**Using the biaxial strain in the (0001) plane to reach a given volume per atom for Ti2BrN (P-6m2)**

The task is to find the biaxial strain in the (0001) plane at which Ti2BrN (P-6m2) has a volume per atom of 13.887 Å³, within 0.050 Å³. The calculations are carried out with PBE in CP2K. The set of available settings is limited to -2, -1, 0, +1 and +2 %.

The first run, at -1 %, gives 13.673 Å³. The current value is too low, and stretching a crystal usually gives it more volume. This points towards 0 %, where the result is 13.898 Å³.

This is within the tolerance, so the search stops here. By interpolation between the runs, the setting for exactly 13.887 Å³ is about -0.05 %.